**The biaxial strain in the (001) plane at which VMn2BiO7 (Cm) reaches the wanted effective electron mass**

Our aim was to tune the biaxial strain in the (001) plane until the effective electron mass of VMn2BiO7 (Cm) came within 0.030 mₑ of 1.447 mₑ. All runs were done in VASP with LAK. For the crystal structures we relied on a previous relaxation done with PBE. Only the settings -2, -1, 0, +1 and +2 % were possible for the runs.

We started at 0 % and got 1.084 mₑ. This is lower than we want, and we need a second point to see which way to go. At +2 % we get 0.870 mₑ.

This moved away from the target, so the next run is on the other side, at -1 %: 1.216 mₑ. A straight line through the last two runs reaches the target at about -3.0 %. The nearest setting we can use is -2 %, and it gives 1.429 mₑ. That lies within the tolerance of the target, so no more runs are needed.